Locating a target density among crystals of space group I4/mmm

The aim was to find which of 14 crystals of space group I4/mmm has a density of 5.38 g/cm³ to within 0.30 g/cm³. Candidates were calculated one after another with VASP 6.6.1 at the PBE level. The mean atomic mass of each candidate, which is already known, is listed in the following table.

| candidate | mean atomic mass (u) |
|---|---|
| YFe2Sb2 | 88.82 |
| Hf2Mo3N5 | 71.49 |
| HfNb2N3 | 67.72 |
| K2PdF4 | 37.23 |
| AlInNiCu | 66.01 |
| HfNb4N5 | 62.01 |
| Ba4TiNbSn2O12 | 55.98 |
| RbAgSe | 90.77 |
| Nb2O5 | 37.97 |
| CoSi2 | 38.37 |
| AlCu2Pt2 | 108.85 |
| AlGa3 | 59.04 |
| Cd2SnSe3 | 96.74 |
| CoNi4Si10 | 38.30 |

The choice of the next candidate was based on earlier results for crystals of space group I4/mmm, according to which a higher mean atomic mass is mostly accompanied by a higher density.

The first candidate was Hf2Mo3N5, for which a density of 10.92 g/cm³ was obtained. Since the value exceeded the target, K2PdF4, with a lower mean atomic mass of 37.23 u, was calculated next, yielding 3.46 g/cm³. Fitting a straight line to the last two results pointed to a mean atomic mass of about 46.05 u. Next was CoSi2, with 38.37 u, the nearest available. Result: 5.30 g/cm³. Since this result lies within the tolerance, the search was concluded with this crystal.